This section describes a search for the pressure at which the calculated band gap of RbPbI2Br (P4/mmm) equals 2.73 eV within 0.03 eV. All runs used PBE0@PBE as implemented in GPAW. Prior to these calculations, the geometries were optimised with PBE. Runs are available at 0, 1, 2 and 3 GPa and at no other settings.

The initial setting of 2 GPa results in 2.35 eV. The result is under the target. A second calculation at 1 GPa, performed to find out which direction to follow, gives 2.53 eV. From the last two runs, a linear estimate puts the target at approximately -0.1 GPa. At 0 GPa, the closest available setting, the value is 2.74 eV. The search therefore ends at 0 GPa, with 2.74 eV, after three runs.